To identify which of 14 films that contain magnesium has a surface energy of 0.475 J/m² within 0.070 J/m², we compute the surface energy of individual candidates sequentially with SevenNet-l3i5 in SevenNet 0.13.0. The mean nearest-neighbour distance of each candidate, known from earlier calculations, is listed below.

```
candidate             crystal structure    film  mean nearest-neighbour distance (Å)
NaMgF3(100)                        Pnma  11.0 Å                                2.033
Mg2SeS(110)                      P4/mmm   8.0 Å                                2.610
MgRuN2(11-20)                       R3m   4.9 Å                                1.878
MgZn3O4(010)                         Cm   4.9 Å                                1.925
Mg3Cd3Te2SeS3(10-10)               P31m  13.0 Å                                2.532
MgTiO3(0001)                        R-3  14.0 Å                                1.885
Mg2Zn2SeS3(11-20)                  P3m1   7.9 Å                                2.360
MgZnO2(001)                    I4_1/amd   4.3 Å                                2.128
Mg2Si(111)                 antifluorite   7.3 Å                                2.708
La2MgMnO6(11-20)                    R-3   5.5 Å                                1.998
Mg3Zn2O5(100)                      C2/m  13.1 Å                                2.031
MgZn2CdO4(010)                     Amm2   7.9 Å                                1.947
Mg2Cd3Te4Se(010)                     Cm   6.9 Å                                2.728
MgMnGe(100)                      P4/nmm   5.8 Å                                2.471
```

The choice of the next candidate is informed by earlier results for films that contain magnesium, in which the surface energy tends to be lower where the mean nearest-neighbour distance is larger.

The initial candidate, Mg3Cd3Te2SeS3(10-10), returns a surface energy of 0.260 J/m². The value lies below the target. The next candidate, Mg2Zn2SeS3(11-20), has a smaller mean nearest-neighbour distance of 2.360 Å and gives 0.463 J/m². Accordingly, this is the crystal in question, and the search ends here.